### Screening crystals that contain copper to match a target maximum zone-centre phonon frequency without LO shift

In this example we had 11 crystals that contain copper and wanted to find one with a maximum zone-centre phonon frequency without LO shift of 722.6 cm⁻¹, within 10.0 cm⁻¹. We calculated the maximum zone-centre phonon frequency without LO shift with MACE-MPA-0 in MACE, one candidate at a time. We already had the mean atomic mass of all candidates, as shown in the table below.

```
candidate    structure  mean atomic mass (u)
Cu2ReMoO6          R-3                    51
Cu3Ir         P6_3/mmc                    96
ZnCuRh4O8        F-43m                    48
Cd2CuSnO4         Pmm2                    59
Ti3Cu       Cu3Au type                    52
Al4CuRu           I422                    45
Ti2CoCuSb2         R3m                    77
Cu2PS4           I-42m                    41
AlCuO2            P4mm                    31
NiCuAg4Sn2          Pm                    99
AlCu2Ir         P4/mmm                    87
```

Our choice was guided by earlier results for crystals that contain copper. In those, a higher mean atomic mass had mostly come with a lower maximum zone-centre phonon frequency without LO shift.

As the first candidate we took AlCu2Ir. The result was 254.9 cm⁻¹. This was too low, so next we chose a crystal with a lower mean atomic mass: AlCuO2, whose mean atomic mass is 31 u. It gave 718.5 cm⁻¹. Its result fell within the tolerance of the target, and we ended the search after two runs.